### Crystals that contain nickel: finding a match for a target Young's modulus

Out of 9 crystals that contain nickel, which one has a Young's modulus of 54 GPa, within 7 GPa? We calculate Young's modulus one candidate at a time with MACE-MPA-0 in MACE. From earlier calculations we already know the volume per atom for every candidate. The table lists them.

| candidate | volume per atom (Å³) |
|---|---|
| NiCuPt (P3m1) | 13.1 |
| Ni3Au (Imm2) | 12.8 |
| NiPdSi4 (P4/mmm) | 15.0 |
| NiPdIr2Si4 (Pm) | 14.0 |
| MnNi3Pt3Ru (P4mm) | 13.6 |
| Zr2HfNiSi4 (Pm) | 16.3 |
| Ni3Sn2IN (R3m) | 17.4 |
| CoNi3Pt2 (Cm) | 12.8 |
| Co2Ni3Cu (Cm) | 11.1 |

So to pick the next candidate, we lean on what earlier results show for crystals that contain nickel: those with a larger volume per atom mostly have a lower Young's modulus.

The first candidate is Co2Ni3Cu, which gives 220 GPa.

The value being too high, the search turns to NiPdSi4, which has a larger volume per atom (15.0 Å³). Its calculated value is 64 GPa.

Too high. Next is Zr2HfNiSi4, whose volume per atom is larger at 16.3 Å³, and it gives 143 GPa.

So Zr2HfNiSi4 took us further from the target, even though volume per atom said otherwise. Volume per atom is only a rough guide, and the search continues. Since the result is above the target, we pick Ni3Sn2IN with its larger volume per atom of 17.4 Å³. That gives 56 GPa.

Ni3Sn2IN comes out at 56 GPa, within range of 54 GPa. We're done after four runs.